The task is to find which of 11 crystals of space group P3m1 that contain tellurium has a c-axis lattice thermal conductivity at 300 K of 3.24 W/(m K), within 0.20 W/(m K). The c-axis lattice thermal conductivity at 300 K is calculated for one candidate at a time with PET-OMAD-S in UPET.

The transverse speed of sound of each candidate is known from earlier calculations and is listed below.

<table>
<tr><th>candidate</th><th>transverse speed of sound (km/s)</th></tr>
<tr><td>Zn6Te3Se2S</td><td>2.160</td></tr>
<tr><td>Cd2HgTe3</td><td>1.358</td></tr>
<tr><td>Cd6Te3Se2S</td><td>1.576</td></tr>
<tr><td>Zn2Cd2TeS3</td><td>1.913</td></tr>
<tr><td>HgZnTe2</td><td>1.507</td></tr>
<tr><td>ZnCdTe2</td><td>1.728</td></tr>
<tr><td>MgHgTe2</td><td>1.351</td></tr>
<tr><td>MgZn2Te3</td><td>1.892</td></tr>
<tr><td>Mg2Zn2TeS3</td><td>2.374</td></tr>
<tr><td>HgCdTe2</td><td>1.306</td></tr>
<tr><td>MgCd2Te3</td><td>1.515</td></tr>
</table>

The choice is guided by a trend seen in earlier results for crystals of space group P3m1 that contain tellurium: where the transverse speed of sound is higher, the c-axis lattice thermal conductivity at 300 K is mostly higher as well.

1. For HgZnTe2, the first candidate, the calculation gave 0.82 W/(m K).
2. Too low. Following the rule of thumb, MgZn2Te3 was chosen next for its higher transverse speed of sound of 1.892 km/s, and it gave 9.56 W/(m K).
3. A linear estimate from the last two results placed the target at a transverse speed of sound of about 1.614 km/s. The nearest candidate left was Cd6Te3Se2S (1.576 km/s), which gave 2.46 W/(m K).
4. The value lies below the target. The next calculation was for ZnCdTe2, which has a higher transverse speed of sound (1.728 km/s), and the result was 3.26 W/(m K).

The result matches the target of 3.24 W/(m K), so this is the crystal that was looked for. The search took four runs.